Finding a suitable bulk modulus among crystals of space group Cm

This example shows how to search 11 crystals of space group Cm for a bulk modulus of 30.47 GPa, to within 2.00 GPa, by calculating the bulk modulus of one candidate at a time with SevenNet-l3i5+D3(BJ) in SevenNet. Earlier calculations provide the following values of the volume per atom for the candidates.

| candidate | volume per atom (Å³) |
|---|---|
| GaIn5SbAs5 | 28.546 |
| Sc2AlGaSe6 | 22.700 |
| MgZn4CdTe6 | 30.210 |
| In6Te2Se3S | 26.927 |
| Mg8TeSeS6 | 23.831 |
| Al3Ga5As4P4 | 21.312 |
| Hf2SnSe4S2 | 23.924 |
| Ga3In3Se4S2 | 25.960 |
| Cd7HgSe2S6 | 26.248 |
| Sn4Se5S3 | 24.863 |
| Y3AlGa2N6 | 14.281 |

Earlier results for crystals of space group Cm show that those with a larger volume per atom mostly have a lower bulk modulus. We use this to guide our choice.

1. We begin with In6Te2Se3S, which gives a bulk modulus of 23.81 GPa.
2. The result is below the target, so the next candidate should have a smaller volume per atom. We choose Ga3In3Se4S2, with 25.960 Å³, and get 29.20 GPa.

The result is near enough to 30.47 GPa, and this crystal is the one we wanted.